Here the target is a volume per atom of 18.716 Å³ for MgAg (CsCl type), within 0.040 Å³, and the quantity we vary is the biaxial strain in the (001) plane. Calculations are done with PBE in Quantum ESPRESSO 7.5. Keep in mind that calculations are available only at -1.5, 0, +1.5 and +3 %, so the answer has to be one of these settings.

At 0 %, the first calculation yields 18.520 Å³. So far the result is too low. Recall that stretching a crystal usually gives it more volume. Following that, we try +3 % next and obtain 19.050 Å³.

The linear estimate through the last two runs is about +1.1 %. At +1.5 %, the nearest setting available, the result is 18.722 Å³. The run at +1.5 % gives 18.722 Å³ and meets the target of 18.716 Å³, after three runs.